Target for this search: a volume per atom of 12.282 Å³ for Ga3InN4 (P3m1), within 0.009 Å³, set by choosing the strain along [0001] under uniaxial stress. The runs are done with PBEsol in VASP 6.6.1. Runs are possible only at the following settings: -3, -2, -1 and 0 %.

Starting at 0 %, the calculation gives 12.352 Å³. At present the value is too high. Physics tells us that stretching a crystal usually gives it more volume, so -2 % comes next. Its result is 12.223 Å³. Following a linear estimate from the last two results, the target lies near -1.1 %, so the next run is at -1 %. It gives 12.287 Å³. The search is complete after three runs, since the value meets the tolerance.

The table below lists every run described above, in the order in which it was made.

| strain (%) | volume per atom (Å³) |
|---|---|
| 0 | 12.352 |
| -2 | 12.223 |
| -1 | 12.287 |